Among 11 crystals of two elements, one with a longitudinal speed of sound of 4.26 km/s, within 0.10 km/s, is to be found. Candidates are calculated one by one with SevenNet-0 in SevenNet 0.13.0. Before the search, we gather the mean nearest-neighbour distance of each candidate from earlier calculations into a table.

| candidate | structure | mean nearest-neighbour distance (Å) |
|---|---|---|
| CoCu3 | Cmmm | 2.4811 |
| RbF | rock salt | 2.8634 |
| NiAu3 | Cu3Au type | 2.8493 |
| Mg3P2 | P-3m1 | 2.5876 |
| CoCu8 | I4/mmm | 2.5340 |
| MnCu3 | Cmmm | 2.5761 |
| LiCl | rock salt | 2.5684 |
| HfZn2 | cubic Laves | 2.7505 |
| GeO2 | P3_221 | 1.7644 |
| NbAs | I4_1md | 2.6384 |
| Ni2O3 | R-3c | 1.9695 |

We can be guided by a trend seen before in crystals of two elements: those with a larger mean nearest-neighbour distance mostly have a lower longitudinal speed of sound.

For the first candidate, NbAs, we obtain a longitudinal speed of sound of 5.15 km/s. Since the value is too high, we look for a larger mean nearest-neighbour distance. NiAu3, at 2.8493 Å, gives 3.15 km/s. From a straight line through the last two results we estimate a mean nearest-neighbour distance of 2.7323 Å. The nearest candidate left is HfZn2, with 2.7505 Å, giving 3.86 km/s. The last step is to compare the remaining candidates with the range the search now calls for. By the search rule and the results so far, a mean nearest-neighbour distance between 2.6384 Å and 2.7505 Å is needed to reach 4.26 km/s. None of the untried candidates has one. With three runs made in total, the search ends, and the closest result belongs to HfZn2, with 3.86 km/s.